At what biaxial strain in the (010) plane does Hf3TiN4 (C2/m) reach a strain normal to the plane of -0.54 %, within 0.10 %? To find out, I run calculations with PET-OMat-S in UPET. The calculations can be set up at -1.5, -0.75, +0.75 and +1.5 %, and at no other settings.

The run at +1.5 % comes out at -1.04 %. The value so far is too low. Since a crystal that is stretched in a plane usually gets thinner across it, the next run moves to -0.75 %, which gives 0.56 %. From the last two runs, a linear estimate gives +0.80 %. The closest setting available is +0.75 %, and it gives -0.54 %. This lies within the tolerance of the target, so the search ends here.